**A crystal with a set density among crystals of two elements**

Goal: find among 14 crystals of two elements one with a density of 3.037 g/cm³ within 0.600 g/cm³. Candidates are calculated one after another using r2SCAN in the unnamed plane-wave code. The table lists the mean atomic mass of all candidates, known beforehand.

```
candidate    structure  mean atomic mass (u)
Ta3Ru             Cmcm                   161
CoW7              C2/m                   168
SiGe       zinc blende                    50
AgAu3             Pmm2                   175
NiW3        Cu3Au type                   153
Ag2O3             Fdd2                    53
YCu2              Imma                    72
IrSn2         fluorite                   143
Si4Sn             C2/m                    46
BaGe2        CdI2 type                    94
WSi            WC type                   106
SiSn              C2/m                    73
Au7W             Im-3m                   195
Cu3As2           Pn-3m                    68
```

Guide for this search: among crystals of two elements, those with a higher mean atomic mass mostly have a higher density. This comes from earlier results.

Starting candidate: IrSn2, with 11.049 g/cm³.

That is too high. Next comes a crystal with a lower mean atomic mass: YCu2, at 72 u. It gives 6.778 g/cm³.

The value is too high, so the search moves to a lower mean atomic mass. Si4Sn has 46 u, and its result is 3.381 g/cm³.

This is the crystal that was looked for. The search ends here.